This page tracks a search for the pressure that brings the volume per atom of Sr2Hg2TeC (P-6) to 26.62 Å³ within 0.05 Å³, with each run done in Quantum ESPRESSO at the PBE level. Because runs can only be done at 0, 0.5, 1 and 1.5 GPa, the question has to be settled at one of these settings.

The search begins at 0 GPa, where the value is 27.32 Å³. Our current value is too high. Physics points the way here: pressure lowers the volume per atom. Following that, we moved to 0.5 GPa and obtained 26.96 Å³.

Fitting a straight line through the two most recent results gives about 0.97 GPa, and the nearest setting, 1 GPa, yields 26.61 Å³. This lies within the tolerance of the target, so the search ends here, after three runs.